### The biaxial strain in the (111) plane at which Rb2ScAgBr6 (Fm-3m) attains a prescribed band gap

The band gap of Rb2ScAgBr6 (Fm-3m) is to be brought to 4.106 eV, within 0.005 eV, by choosing the biaxial strain in the (111) plane. Calculations use HSE06 in VASP. The structures were not relaxed with the method used here but with PBE. Only the settings 0, +1.5, +3 and +4.5 % are available for calculation.

A first calculation at 0 % gives 4.136 eV. At the starting setting, which lies at one end of the range, the value came out too high. All remaining candidates lie on one side of this setting. Of these, +3 % was run next. Its result is 4.072 eV. A straight line through the last two runs reaches the target at about +1.4 %. The nearest available setting is +1.5 %, which gives 4.107 eV. This result matches the target of 4.106 eV within the tolerance. The search ends here, after three runs.